## Finding a crystal with a chosen formation energy among crystals that contain tantalum

To find which of 13 crystals that contain tantalum has a formation energy of -2.663 eV/atom within 0.100 eV/atom, candidates are calculated one at a time with PBEsol in VASP. The table below lists the mean nearest-neighbour distance of every candidate, taken from earlier calculations.

| candidate | mean nearest-neighbour distance (Å) |
|---|---|
| ZrTiTaNiSi4 (Pm) | 2.41 |
| Na2TaNbO6 (P4/m) | 2.08 |
| Ca2TaBiO6 (Pmm2) | 2.05 |
| NaLiTa3MnO8 (R3m) | 2.02 |
| Ti2TaNbCo12 (I4/mmm) | 2.50 |
| TaNbP4 (Cm) | 2.45 |
| TaNbW2S7O (Cm) | 2.26 |
| TaVSe2O2 (Cmmm) | 2.17 |
| HfTiTaRuO8 (P-1) | 1.98 |
| ScTaNbAlO8 (Cm) | 1.90 |
| Ta5VC3N3 (Imm2) | 2.05 |
| TaCu (Cmcm) | 2.57 |
| TaNbMoC3 (I4mm) | 2.18 |

The choice is guided by a trend seen in earlier results for crystals that contain tantalum: those with a larger mean nearest-neighbour distance mostly show a higher formation energy.

The search starts with ZrTiTaNiSi4, whose formation energy comes out as -0.574 eV/atom.

To bring the value down, a crystal with a smaller mean nearest-neighbour distance is chosen: HfTiTaRuO8, at 1.98 Å. It gives -2.666 eV/atom.

With this result the target is met, and the search among the crystals is complete.